Target: a net spin moment per atom of 1.10 μB, within 0.07 μB, among 13 crystals of space group P4/mmm that contain nickel. Calculations run one candidate at a time, with PBE in the unnamed code.

Each candidate and its volume per atom, computed earlier:

```
candidate      volume per atom (Å³)
NiAg2Ru                      15.094
FeCo2Ni                      11.109
CoNi6Pt                      11.572
MnCoNi6                      11.175
MnFeCo2Ni2Pt2                12.584
NiPt2Ru                      14.317
FeNi                         11.318
FeNi4Ir2Ge                   12.413
NiSnPF                       17.427
Fe7Co4Ni3                    11.515
MnCo2Ni2Pt2Ru                12.877
MnFe5CoNi                    11.483
CoNi6Pd                      11.511
```

Earlier results for crystals of space group P4/mmm that contain nickel show that those with a larger volume per atom mostly have a smaller net spin moment per atom. This guides the choice.

1. The first candidate is MnFeCo2Ni2Pt2. Its net spin moment per atom comes out as 1.38 μB.
2. The value lies above the target. A larger volume per atom is called for, and MnCo2Ni2Pt2Ru, at 12.877 Å³, gives 1.12 μB.

Found after two runs: this crystal is within the tolerance of the target value.